The minimum direct gap of WMoS4 (single layer) as the strain along the line at right angles to a shortest lattice vector under uniaxial stress is varied

Our question concerns WMoS4 (single layer): what strain along the line at right angles to a shortest lattice vector under uniaxial stress brings its minimum direct gap to 2.148 eV, give or take 0.008 eV? To find out, we run HSE03 calculations in VASP. The crystal structures used here had been relaxed beforehand with PBEsol. You are limited to the settings 0, +1, +2 and +3 %, and no runs can be made at values in between.

Our first run is at 0 %, and it comes out at 2.194 eV.
Since the first run already sat at an end of the range and came out too high, the search can only move the other way. +1 % gives 2.144 eV.
This lies within the tolerance of the target, so the search ends here.
An interpolation between the runs places the exact value of 2.148 eV at about +0.92 %.